Among 12 films that contain silicon, I look for a work function of 4.373 eV within 0.050 eV. Each candidate is calculated in turn with WC in SIESTA 5.4.2.

I start from the mean nearest-neighbour distance values of the candidates, known from earlier calculations and collected in the following table.

| candidate | crystal structure | film | mean nearest-neighbour distance (Å) |
|---|---|---|---|
| CoNiSi2(010) | Pmn2_1 | 10.3 Å | 2.2731 |
| TiSi(100) | Cmmm | 7.3 Å | 2.6229 |
| NiSi2P3(100) | Imm2 | 3.5 Å | 2.2380 |
| Nb3GaSi3As2(100) | – | 10 Å, Ga at the surface | 2.5816 |
| NiPtSi2(100) | Pmn2_1 | 10.6 Å | 2.3183 |
| Nb3Si3GeAs2(100) | – | 10 Å, Ge at the surface | 2.5768 |
| Pt2Si(010) | Pnma | 7.3 Å | 2.4217 |
| SrSi2(001) | P4_332 | 4.9 Å | 2.6250 |
| PdPtSiGe(100) | Pmn2_1 | 7.2 Å | 2.4200 |
| Si2GeC(11-20) | P3m1 | 8.5 Å | 2.0196 |
| NbSiAs(100) | – | 10 Å, As at the surface | 2.5785 |
| PdSi(001) | Pnma | 12.3 Å | 2.4337 |

Since earlier results for films that contain silicon mostly pair a larger mean nearest-neighbour distance with a smaller work function, I use the mean nearest-neighbour distance to pick which candidate to try. Nb3GaSi3As2(100) is calculated first and gives 4.244 eV. Since the value is too low, the next candidate should have a smaller mean nearest-neighbour distance. I take Nb3Si3GeAs2(100) (2.5768 Å), which yields 4.330 eV. This crystal matches the target of 4.373 eV within the tolerance, so it is the one I was looking for. The search took two runs.